## Selecting among crystals that contain silver by product of resistivity and mean free path

The aim here is to find which of 12 crystals that contain silver has a product of resistivity and mean free path of 10.3 ×10⁻¹⁶ Ω m² within 0.2 ×10⁻¹⁶ Ω m², calculating the product of resistivity and mean free path with PBEsol in VASP 6.6.1 for one candidate at a time.

Previous calculations supply the volume per atom for all candidates, listed in the table that follows.

```
candidate   structure  volume per atom (Å³)
AlAg5           P-62m                16.324
AlAg3      Cu3Au type                16.206
Al2Cu3Ag         P3m1                13.624
Cu3AgPt2         P3m1                13.609
AgPt3          I4/mmm                15.290
InAg2Au          P3m1                18.108
InAg2Sb         P-6m2                22.363
LiCd2Ag3        P-3m1                17.346
BaAg2As2       I4/mmm                22.692
CuAgSb2         P-3m1                20.936
ZnAg             C2/m                15.163
InCuAgPd         P3m1                16.203
```

Earlier results for crystals that contain silver show that those with a larger volume per atom mostly have a larger product of resistivity and mean free path, and this guided the choice of candidates.

1. The search begins with Cu3AgPt2, which gives a product of resistivity and mean free path of 8.6 ×10⁻¹⁶ Ω m².
2. Being too low, the result leads to ZnAg, a candidate with a larger volume per atom of 15.163 Å³. Its calculation gives 8.9 ×10⁻¹⁶ Ω m².
3. The two most recent results, joined by a straight line, point to a volume per atom near 22.415 Å³, and InAg2Sb, with 22.363 Å³ the closest of those left, gives 12.5 ×10⁻¹⁶ Ω m².
4. A linear estimate based on the last two results suggests a volume per atom of about 17.963 Å³. The nearest remaining candidate is InAg2Au, at 18.108 Å³, with a result of 12.7 ×10⁻¹⁶ Ω m².
5. With InAg2Au, the value moves away from the target rather than toward it, so the volume per atom cannot be the whole story. The search therefore continues. Since the result lies above the target, the next candidate has a smaller volume per atom. It is AlAg5, at 16.324 Å³, and it gives 10.5 ×10⁻¹⁶ Ω m².

The value is close enough to 10.3 ×10⁻¹⁶ Ω m² to identify this crystal as the one sought, after five runs.